This search looks for the share of Sn replaced by Ti at which the density of SnO2 (rutile) hits 5.6 g/cm³ to within 0.1 g/cm³, using MACE-MPA-0+D3(BJ) as implemented in MACE. The setup allows runs at 0, 25, 50, 75 and 100 % and at nothing in between.

The first run, at 75 %, gives 4.9 g/cm³.

Too low, but one point says nothing about the direction. A second run at 50 % gives 5.6 g/cm³.

This is within the tolerance, and the search is complete after two runs.